### Searching crystals that contain carbon for a wanted Fermi velocity

Suppose we want a crystal with a Fermi velocity of 3.118 ×10⁵ m/s, give or take 0.200 ×10⁵ m/s, among 13 crystals that contain carbon. We calculate the Fermi velocity of the candidates one by one with PBEsol, using CP2K 2026.2. The structures themselves come from an earlier relaxation with r2SCAN, not from the method used for the properties. We do not need to calculate the mean atomic mass, because it is already known for all candidates, and the table lists it.

```
candidate          mean atomic mass (u)
TiVSiC (R3m)                         35
Ta2CN (P3m1)                         97
Ta2C (CdI2 type)                    125
ZrTaSiC (R3m)                        78
TaC (zinc blende)                    96
NbVSiC (R3m)                         46
Hf2CN (R3m)                          96
TaMoSiC (R3m)                        79
HfTaC2 (R-3m)                        96
W2GeC (R-3m)                        113
ZrMoSiC (R3m)                        57
TaMoC2 (P-6m2)                       75
HfTaSiC (R3m)                       100
```

Our choice was guided by earlier results for crystals that contain carbon, which show that those with a higher mean atomic mass mostly also have a higher Fermi velocity. We start with TaMoSiC. Its Fermi velocity is 3.822 ×10⁵ m/s. This is too high, so we next take a crystal with a lower mean atomic mass: TaMoC2, whose mean atomic mass is 75 u. It gives 3.641 ×10⁵ m/s. That lies above the target, so we move to ZrMoSiC, which has a lower mean atomic mass of 57 u. The calculation gives 3.049 ×10⁵ m/s. This crystal is therefore the one we set out to find, with 3.118 ×10⁵ m/s as the target, and no further candidates needed checking.